To find the thickness of a hydrogen-capped film with (001) faces at which Si (diamond) has an ionisation energy of 5.88 eV (within 0.04 eV), calculations were run with r2SCAN using the unnamed plane-wave code. The settings covered by the runs are 4.1, 8.2, 12.2 and 16.3 Å. No other settings can be checked with this data.

A first run is made at 8.2 Å. It gives 5.30 eV. Too low so far. A second point is needed to find the direction, and the run at 4.1 Å gives 5.86 eV. The result is within the tolerance, so the search stops here.